### Ge4SnSe3S2 (R3m): density against biaxial strain in the (10-10) plane

Runs in VASP 6.6.1 with LDA are used to find the biaxial strain in the (10-10) plane at which the density of Ge4SnSe3S2 (R3m) comes to 5.43 g/cm³, to within 0.01 g/cm³. The choice is restricted to -1, 0, +1 and +2 %.

The search begins at +1 %, which gives 5.50 g/cm³.

So far the result is too high. It is known that stretching a crystal usually lowers its density. The search therefore moves to +2 %, which gives 5.43 g/cm³.

The result is within the tolerance. The search is complete after two runs.